Among 12 point defects in crystals that contain antimony, I looked for one with a defect formation energy of 4.07 eV (within 0.20 eV), calculating the candidates one after another with r2SCAN in VASP 6.6.1.

Here are the values of maximum shift of a host atom for the candidates, all from earlier calculations:

```json
[
  {"candidate": "BiSbO4", "crystal structure": "C2/c", "defect": "Sb-on-Bi antisite, cell of 36 atoms", "max. shift of a host atom (Å)": 0.10},
  {"candidate": "Mg14AgSb", "crystal structure": "P-6m2", "defect": "Sb-on-Mg antisite (next to 2 Ag and 10 Mg), cell of 32 atoms", "max. shift of a host atom (Å)": 0.12},
  {"candidate": "Al3GaSbN3", "crystal structure": "–", "defect": "Sb vacancy, sheet, cell of 31 atoms", "max. shift of a host atom (Å)": 0.34},
  {"candidate": "In4SbP3", "crystal structure": "P-43m", "defect": "Sb-on-P antisite, cell of 32 atoms", "max. shift of a host atom (Å)": 0.20},
  {"candidate": "GaSb", "crystal structure": "I-4m2", "defect": "Sb-on-Ga antisite, cell of 32 atoms", "max. shift of a host atom (Å)": 0.33},
  {"candidate": "Al2GaInSb4", "crystal structure": "I-42m", "defect": "Ga-on-Al antisite, cell of 32 atoms", "max. shift of a host atom (Å)": 0.01},
  {"candidate": "Hf2GaSb3", "crystal structure": "P-4m2", "defect": "Hf vacancy, cell of 23 atoms", "max. shift of a host atom (Å)": 0.52},
  {"candidate": "Al2Ga2SbN3", "crystal structure": "Pm", "defect": "Ga vacancy (next to 1 N), cell of 31 atoms", "max. shift of a host atom (Å)": 0.10},
  {"candidate": "Ca4Sb2O", "crystal structure": "I4/mmm", "defect": "Ca vacancy (10-fold site), cell of 34 atoms", "max. shift of a host atom (Å)": 0.34},
  {"candidate": "KCdSb", "crystal structure": "P4/nmm", "defect": "Sb-on-Cd antisite, cell of 24 atoms", "max. shift of a host atom (Å)": 0.12},
  {"candidate": "PdSbSe", "crystal structure": "P2_13", "defect": "C interstitial, cell of 25 atoms", "max. shift of a host atom (Å)": 0.95},
  {"candidate": "Ti3Sb", "crystal structure": "Pm-3n", "defect": "H interstitial, cell of 33 atoms", "max. shift of a host atom (Å)": 0.04}
]
```

In earlier results for point defects in crystals that contain antimony, those with a larger maximum shift of a host atom have mostly had a higher defect formation energy as well, and this guides the choice here.

1. The first candidate is the Sb-on-Mg antisite in Mg14AgSb, and its defect formation energy comes out at -0.36 eV.
2. Being too low, this calls for a candidate with a maximum shift of a host atom that is larger. The C interstitial in PdSbSe, at 0.95 Å, gives 4.18 eV.

This crystal fits the requirement, so no further candidates need to be checked.